Choosing the thickness of a hydrogen-capped film with (311) faces that gives Ge (diamond) a wanted minimum direct gap

The task is to find the thickness of a hydrogen-capped film with (311) faces that gives Ge (diamond) a minimum direct gap of 1.3 eV. The result may differ from the target by 0.1 eV. Each run uses PBE in VASP. Calculations are available only at 3.5, 5.2, 7 and 8.7 Å.

The first run is at 7 Å. It gives 1.6 eV. The result is above the target. A single run gives no direction. So a second run follows at 5.2 Å, and it gives 1.9 eV.

The direction was wrong. The next run goes the other way, to 8.7 Å. It gives 1.3 eV. This value is close enough to 1.3 eV. The search ends after three runs.